The aim here is to find which of 10 crystals of space group P-4m2 that contain tin has a minimum optical phonon frequency of 80.0 cm⁻¹ within 2.0 cm⁻¹, calculating the minimum optical phonon frequency with PET-OMat-S in UPET for one candidate at a time.

Known from earlier work, the bulk modulus of each candidate appears in the table below.

| candidate | bulk modulus (GPa) |
|---|---|
| ZrSnS4 | 37.1 |
| SiGeSn2 | 47.7 |
| SiGe2Sn | 54.7 |
| Mn3Fe3Sn2N2 | 94.2 |
| MnAl2ReSn2 | 101.6 |
| Si11Sn | 80.5 |
| Mn4Co2SiSn | 194.1 |
| Mn3Co3Sn2 | 118.1 |
| NiCuAg4Sn2 | 85.8 |
| MnAl2FeSn2 | 78.0 |

Since earlier results for crystals of space group P-4m2 that contain tin mostly pair a higher bulk modulus with a higher minimum optical phonon frequency, candidates were chosen with this in mind. Starting with ZrSnS4, the calculation yields 33.7 cm⁻¹. Being too low, the result leads to Mn3Co3Sn2, a candidate with a higher bulk modulus of 118.1 GPa. Its calculation gives 92.4 cm⁻¹. A linear estimate from the two latest results places the target near a bulk modulus of 101.0 GPa, so MnAl2ReSn2, whose bulk modulus of 101.6 GPa is the closest among those remaining, is next. It gives 80.2 cm⁻¹. This is the crystal the search was looking for, so no further candidates were examined.